### Finding the biaxial strain in the (0001) plane that gives Sr2TaBiO6 (R-3) a target minimum direct gap

We want the minimum direct gap of Sr2TaBiO6 (R-3) to come to 2.27 eV, give or take 0.01 eV, and we look for the biaxial strain in the (0001) plane that does this. Each run is a PBEsol calculation in VASP. The available settings are 0, +1, +2 and +3 %, and no others can be used for a run.

Our first calculation is at 0 %. It gives 2.33 eV. With the first run at one end of the range giving too high a value, the search can only continue toward the other end. The next step is +2 %, which yields 2.21 eV.

The linear estimate from the two latest results is about +1.0 %. The closest setting to that is +1 %, which gives 2.27 eV. With this, we are within the tolerance of the target, and no further runs are needed.